## Finding the biaxial strain in the (010) plane for a target strain normal to the plane in VW2MoSi8 (P2/m)

At which biaxial strain in the (010) plane does the strain normal to the plane of VW2MoSi8 (P2/m) come to 0.6 %, within 0.1 %? This is answered with calculations in VASP, using r2SCAN. The only settings that can be computed are -2, -1, +1 and +2 %.

The search starts at +2 %. The result is −0.6 %. At this point the value is too low. The relevant fact is that a crystal that is stretched in a plane usually gets thinner across it. This points to −1 % as the next setting. The run gives 0.3 %. A linear estimate from the last two runs puts the target near −2.0 %. The closest setting that can be used is −2 %. The run there gives 0.6 %. This is within the tolerance of the target. The search stops here.